Which of 11 crystals that contain phosphorus has a shear modulus of 22.81 GPa, to within 1.00 GPa? To answer this, the shear modulus is calculated for one candidate at a time, with SevenNet-0 in SevenNet 0.13.0. For each candidate, the formation energy is already known from previous calculations. These values are collected below.

```
candidate    structure  formation energy (eV/atom)
NaLaCd4P4         P2/m                      -0.515
MgGeAsP     I2_12_12_1                      -0.314
Gd2GaAu2P        P-6m2                      -0.904
Mo4BP2C          P-3m1                      -0.525
Mn3Co4WP4           Pm                      -0.646
CaIn2SbP        P6_3mc                      -0.482
In6AsP5           C222                      -0.217
GaAlP2             R3m                      -0.541
Li2Mg2PN           R3m                      -0.612
InBP2            P-4m2                      -0.033
Ga3InSb2P2          Cm                      -0.203
```

For crystals that contain phosphorus, previous results indicate that the shear modulus is mostly lower where the formation energy is higher. The search makes use of this when choosing the next crystal.

The first candidate is GaAlP2, whose shear modulus comes out as 29.34 GPa. That is too high, so the next candidate is a crystal with a higher formation energy: CaIn2SbP, whose formation energy is -0.482 eV/atom. It gives 13.81 GPa. From the last two results, a straight line suggests a formation energy of about -0.516 eV/atom. The remaining candidate closest to this is NaLaCd4P4 (-0.515 eV/atom), giving 22.61 GPa. This crystal is therefore the one we were looking for, and no further candidates need checking.